Search over share of Nb replaced by Hf for a wanted volume per atom of Nb3B2 (P4/mbm)

The question was at which share of Nb replaced by Hf the volume per atom of Nb3B2 (P4/mbm) reaches 14.555 Å³, within 0.090 Å³. It was answered by calculations with r2SCAN in the unnamed code. Only 0, 16.7, 50, 83.3 and 100 % are available as settings for these runs.

A first run was made at 83.3 % and gave 14.227 Å³. Too low a value was obtained, and one run does not show which way to go. A second run at 50 % gave 13.561 Å³. From a straight line through the last two runs, the target is expected at about 100 %. The closest available setting is 100 %, and it gave 14.537 Å³. With this result the target of 14.555 Å³ is reached within the tolerance, and the search was ended after three runs.